## Determination of the biaxial strain in the (001) plane that yields a prescribed volume per atom in SnTe (rock salt)

The aim is a volume per atom of 30.4 Å³ for SnTe (rock salt), with a tolerance of 0.1 Å³. The required biaxial strain in the (001) plane is located by a series of PBEsol calculations in Quantum ESPRESSO 7.5. The settings considered here are restricted to -1, 0, +1 and +2 %.

Starting at 0 %, the calculation gives 31.0 Å³.

It is known that stretching a crystal usually gives it more volume. With the current value too high, the calculation was therefore repeated at -1 %, which yielded 30.4 Å³.

The target is thus reached within the tolerance, and the search was completed after two runs.